**Screening films with (10-10) faces that contain platinum for a specified work function**

The aim is to find, among 11 films with (10-10) faces that contain platinum, one with a work function of 5.22 eV, within 0.06 eV. Candidates are calculated one by one with PBEsol in GPAW 26.7.0. From earlier calculations, the mean nearest-neighbour distance values are as follows.

| candidate | crystal structure | film | mean nearest-neighbour distance (Å) |
|---|---|---|---|
| YGaPt(10-10) | P-62m | 12.6 Å | 2.712 |
| PtPb(10-10) | NiAs type | 14.9 Å | 2.759 |
| CrPtBiSb(10-10) | – | 7 Å, Bi at the surface | 2.699 |
| InPt2Sn(10-10) | – | 7 Å, In at the surface | 2.676 |
| CuPt(10-10) | R-3m | 5.4 Å | 2.558 |
| Pt2SnPb(10-10) | – | 7 Å, Pb at the surface | 2.682 |
| Cu5Pt(10-10) | P-3m1 | 6.8 Å | 2.474 |
| VPtSi(10-10) | P6_3/mmc | 10.9 Å | 2.417 |
| Pt2Te3S(10-10) | – | 14 Å, S at the surface | 2.583 |
| PdPt(10-10) | – | 9 Å, Pt at the surface | 2.659 |
| Pt2Te3Se(10-10) | – | 14 Å, Se at the surface | 2.615 |

The choice follows a trend seen in earlier results for films with (10-10) faces that contain platinum: where the mean nearest-neighbour distance is larger, the work function is mostly smaller.

The first candidate is PtPb(10-10), with a calculated work function of 4.14 eV. Too low. The next choice is Pt2Te3Se(10-10), whose mean nearest-neighbour distance is smaller at 2.615 Å. It yields 5.24 eV. It matches the target of 5.22 eV. Search complete after two runs.